Which of 11 crystals that contain silver has a formation energy of −1.391 eV/atom, within 0.080 eV/atom? The formation energy is calculated with SevenNet-0 in SevenNet, one candidate at a time. The candidates are listed with their known mean atomic masses:

| candidate | structure | mean atomic mass (u) |
|---|---|---|
| Mg2CuAgAs2 | P-4m2 | 62 |
| Al4Ni3Ag | R-3m | 49 |
| ScAlAg2O4 | P-3m1 | 44 |
| Ti2AlAgO6 | P4/mmm | 33 |
| GaAgSeS | I2_12_12_1 | 72 |
| AgPbOF | P4/nmm | 88 |
| InAg2 | P6_3/mmc | 110 |
| Cs2AgAuO2 | Amm2 | 100 |
| LiGa2AgO4 | P3m1 | 40 |
| ScAgSO | I-4m2 | 50 |
| AgPt | R-3m | 151 |

The selection was guided by earlier results for crystals that contain silver, according to which those with a higher mean atomic mass mostly have a higher formation energy.

For Ti2AlAgO6, taken first, the formation energy is found to be −2.005 eV/atom. To raise the value, Mg2CuAgAs2 is calculated (mean atomic mass 62 u, higher): −0.298 eV/atom. From a straight line through the latest two points, a mean atomic mass of about 43 u is expected. ScAlAg2O4 (44 u) is calculated next: −2.098 eV/atom. The target corresponds, by a straight line through the two latest results, to a mean atomic mass of about 51 u. ScAgSO is closest at 50 u. It gives −1.425 eV/atom. The crystal sought is therefore this one. No further candidates were examined.